## Finding the share of La replaced by Mg that gives LaIn3 (Cu3Au type) a target density

At which share of La replaced by Mg does the density of LaIn3 (Cu3Au type) reach 6.424 g/cm³, within 0.060 g/cm³? We answer this with PBE calculations in VASP. Keep in mind that runs are possible only at 0, 33.3, 66.7 and 100 %.

We begin with 0 %, which gives 7.278 g/cm³. The first run used a setting at one end of the range, and its value came out too high. That leaves only settings on one side, so the next run uses 33.3 %, which gives 6.840 g/cm³.

A linear estimate from the last two runs puts the target near 65 %. We run at 66.7 %, the closest available setting, and get 6.402 g/cm³. That is within the tolerance, and the search ends here.